Target minimum direct gap of PbSe (rock salt): search over thickness of a film with (110) faces

The minimum direct gap of PbSe (rock salt) is to reach 1.70 eV, within 0.05 eV, by choice of the thickness of a film with (110) faces. Runs use PBEsol in the unnamed plane-wave code. Runs are possible only at the following settings: 4.4, 8.7, 13.1 and 17.5 Å.

The first run, at 17.5 Å, gives 0.63 eV. Run one, at the limit of the range, gave too low a value, which leaves the settings on one side. Of these, 8.7 Å is next and yields 1.07 eV. The step moved toward the target but fell short. At 4.4 Å the result is 1.72 eV. This is within the tolerance. The search is complete after three runs.